The task was to find the biaxial strain in the (100) plane that brought the band gap of Li2TeO3 (Cc) to 4.637 eV, within 0.007 eV. Calculations were done with PBE0@PBE in GPAW. The structures had been relaxed beforehand with LDA. The search was limited to the settings for which runs were possible, namely -1, -0.5, 0, +0.5 and +1 %.

We started at -0.5 %, which gave 4.579 eV. Too low, with no direction known from one run: the next run was at +0.5 % and gave 4.514 eV. From a straight line through the last two points, the target lay at about -1.39 %. The run at -1 %, the nearest setting, gave 4.636 eV. This was within the tolerance, and the search ended after three runs.